# Finding a crystal with the wanted band gap among crystals of four elements

The question: which of 11 crystals of four elements has a band gap of 1.940 eV, within 0.080 eV? We calculate the band gap with optB88-vdW in SIESTA, one candidate at a time. Here is the mean nearest-neighbour distance for each candidate, taken from earlier calculations.

<table>
<tr><th>candidate</th><th>mean nearest-neighbour distance (Å)</th></tr>
<tr><td>LiLu4ScS8 (F-43m)</td><td>2.527</td></tr>
<tr><td>Mg2GeSnN4 (Pc)</td><td>2.000</td></tr>
<tr><td>La2GaNi2As (Imm2)</td><td>2.667</td></tr>
<tr><td>Zn2SiSnO6 (R3)</td><td>1.890</td></tr>
<tr><td>Sr3Ti2SnO9 (P4/mmm)</td><td>2.137</td></tr>
<tr><td>La6GaIn8Ge (I4/m)</td><td>3.049</td></tr>
<tr><td>Sn2SbAsTe5 (P3m1)</td><td>3.103</td></tr>
<tr><td>Sc2TiGeO6 (R3)</td><td>2.014</td></tr>
<tr><td>ZrTi2NbSi4 (Cmmm)</td><td>2.643</td></tr>
<tr><td>Sr2TiSnO6 (I4/m)</td><td>2.111</td></tr>
<tr><td>TaMoTe2S2 (P3m1)</td><td>2.583</td></tr>
</table>

The choice is guided by earlier results for crystals of four elements, in which those with a larger mean nearest-neighbour distance mostly have a smaller band gap.

1. First up is Sr2TiSnO6, with a band gap of 2.634 eV.
2. Too high, so we move to a larger mean nearest-neighbour distance and try LiLu4ScS8 (2.527 Å), which gives 1.924 eV.

So this is the crystal we wanted, and the search ends here.